Search over pressure for a wanted lattice parameter c of AlCuTe2 (P3m1)

What pressure brings the lattice parameter c of AlCuTe2 (P3m1) to 6.88 Å, within 0.01 Å? This was settled by calculations with LDA+U, using Quantum ESPRESSO. Only 0, 2, 4 and 6 GPa are available as settings for these runs.

A first run was made at 0 GPa and gave 6.94 Å. So far the value is too high. The next setting, 4 GPa, was picked on the side indicated by the fact that pressure usually shortens the lattice parameters, and it gave 6.82 Å. From a straight line through the last two runs, the target is expected at about 2.0 GPa. The closest available setting is 2 GPa, and it gave 6.88 Å. The target of 6.88 Å is met within the tolerance, so no further runs were needed.